Sought: the strain along [1-100] under uniaxial stress that gives SiC (P6_3mc) a band gap of 2.034 eV ± 0.008 eV. Method: PBEsol. Program: VASP. Calculations are available only at 0, +0.8, +1.6 and +2.4 %.

Starting at 0 %, the value obtained is 2.109 eV. Run 1 was placed at a boundary setting and returned a value above the target. All remaining candidates lie on one side of it. The next run, at +0.8 %, returned 2.069 eV. A straight line through the last two results puts the target near +1.50 %. At +1.6 %, the nearest setting available, the value is 2.029 eV. The deviation from the target 2.034 eV is within the tolerance, so the search stops here.